The band gap of BaTeSe (Fmmm) depends on the biaxial strain in the (010) plane. Target: 1.064 eV, tolerance 0.005 eV. Each run is an HSE06@PBE calculation in GPAW 26.7.0. Before these calculations, the structures were relaxed with PBEsol. Runs are possible at -1, -0.5, 0, +0.5 and +1 % only.

First run, at +1 %: 1.054 eV.

Run one was made at an extreme setting and came out too low. That leaves settings on one side only. +0.5 % is next, with a result of 1.081 eV.

The target 1.064 eV sits between the results for +0.5 % and +1 %. These settings are neighbours, and no setting lies between them. Neither result is within the tolerance. Best result: 1.054 eV, from +1 %. Estimated crossing point on a straight line: about +0.81 %.